This search went through 11 crystals of three elements to find one with an effective hole mass of 1.6 mₑ, within 0.1 mₑ, with the effective hole mass obtained for each candidate in turn from PBE calculations in Elk. All structures used here had first been relaxed with r2SCAN.

We started from the band gap of the candidates, which earlier calculations had already provided, as given below.

```
candidate         band gap (eV)
Al2SbAs (P-4m2)           0.720
TiSiC2 (R3m)              1.293
Zn4TeSe3 (P-43m)          1.049
NaSbN2 (R-3m)             1.744
LuYO3 (P3m1)              4.202
La2SO2 (P-3m1)            3.052
CdZnS2 (R3m)              1.330
NaNbN2 (R-3m)             1.047
AlIn3P4 (P-43m)           1.202
B2PN (P-4m2)              0.507
Li6BiSb (P4/mmm)          0.378
```

We used a trend seen in earlier results for crystals of three elements: a larger band gap mostly went with a larger effective hole mass. We started with B2PN, which gave 0.3 mₑ. The value fell short of the target, so the search turned to a crystal with a larger band gap, La2SO2 at 3.052 eV. The result was 1.6 mₑ. This was the crystal in question, found after two runs.